Our aim is a crystal with a minimum direct gap of 4.450 eV, within 0.100 eV, among 14 crystals that contain boron. We calculate candidates one after the other with rVV10 in VASP 6.6.1.

Earlier calculations provide the formation energy of each candidate, listed below.

| candidate | formation energy (eV/atom) |
|---|---|
| AlB3N4 (C2/m) | -1.02 |
| AlB5N6 (P-62m) | -1.15 |
| ScB2N3 (Amm2) | -0.89 |
| GaB2P3 (Imm2) | -0.27 |
| AlGa2B2N5 (Imm2) | -0.74 |
| BN (Fmm2) | -1.34 |
| B4AsN3 (Amm2) | -0.28 |
| AlBN2 (C2/m) | -0.92 |
| AlB5As6 (P-62m) | 0.43 |
| AlB5P6 (P-62m) | 0.03 |
| AlBN2 (Cm) | -0.86 |
| AlB2AsN2 (Cm) | -0.44 |
| AlBP2 (P-6m2) | 0.36 |
| AlB5N6 (P-6m2) | -0.83 |

The search relies on earlier results for crystals that contain boron, in which a higher formation energy mostly comes with a smaller minimum direct gap.

We start with AlBP2, which gives 0.483 eV.

The last value lies below the target, so the next candidate needs a lower formation energy. We choose AlB5N6 (P-62m) (-1.15 eV/atom), which gives 3.771 eV.

Too low. We therefore turn to BN, whose formation energy is lower at -1.34 eV/atom, and obtain 4.509 eV.

The result identifies this crystal as the one sought, which completes the search.